# Searching crystals that contain tellurium for a wanted elastic constant C33

From 9 crystals that contain tellurium, find one with an elastic constant C33 of 30.3 GPa, to within 4.0 GPa. Candidates are calculated singly with PET-OMat-S in UPET 0.3.1.

The volume per atom of each candidate is known from earlier calculations:

```
candidate   structure  volume per atom (Å³)
Mg2HgTe2S        P3m1                  31.2
Mn2TeS           P3m1                  26.6
Na6SiTe         P-6m2                  29.3
Y2Pd2SiTe         R3m                  22.9
ZnPbTeSe         P3m1                  34.9
Zn5Cd2Te6S        R3m                  30.0
HgPbTeS          P3m1                  35.9
CuPtTe2        P4/mmm                  21.3
Al2TeS           R-3m                  21.3
```

Since earlier results for crystals that contain tellurium mostly pair a larger volume per atom with a lower elastic constant C33, this trend directs the search.

Candidate one, CuPtTe2, has an elastic constant C33 of 177.7 GPa. To bring the value down, HgPbTeS is taken next, since its volume per atom is larger (35.9 Å³). The result is 27.6 GPa. Here the crystal meets the target of 30.3 GPa, and no further candidates need checking.